To pin down the biaxial strain in the (0001) plane at which Ga6PN5 (P31m) had a band gap of 1.32 eV, within 0.01 eV, a series of PBEsol runs was made in SIESTA 5.4.2. Only a fixed set of settings was available for the simulations: 0, +0.5, +1 and +1.5 %.

The search began at 0 %, which gave 1.35 eV. An extreme setting opened the search and produced a value above the target. The next step therefore went the only way left, to +0.5 %, where the result was 1.32 eV. With that, the target of 1.32 eV was met, and the search stopped.